This entry looks for a maximum zone-centre phonon frequency without LO shift of 275.71 cm⁻¹, to within 10.00 cm⁻¹, among 11 crystals of space group I4/mmm, calculating one candidate at a time with PBEsol in VASP 6.6.1. Already available for every candidate is the mean atomic mass, listed here.

| candidate | mean atomic mass (u) |
|---|---|
| NbPb2O4 | 82 |
| InNi3 | 73 |
| PtRhRu2 | 125 |
| Ag3Pt | 130 |
| Mg3Zn2Se5 | 60 |
| ScAg2 | 87 |
| Sc2InN3 | 41 |
| Cu3Pd | 74 |
| Ti2Cd | 69 |
| CeRu2Si2 | 80 |
| Al2Cu | 39 |

Guiding the choice: in earlier results for crystals of space group I4/mmm, those with a higher mean atomic mass mostly had a lower maximum zone-centre phonon frequency without LO shift. InNi3 is calculated first and gives 260.96 cm⁻¹. The result lies below the target, so the search moves to a lower mean atomic mass. Ti2Cd, at 69 u, gives 274.22 cm⁻¹. Close enough to 275.71 cm⁻¹. This crystal is the one, found after two runs.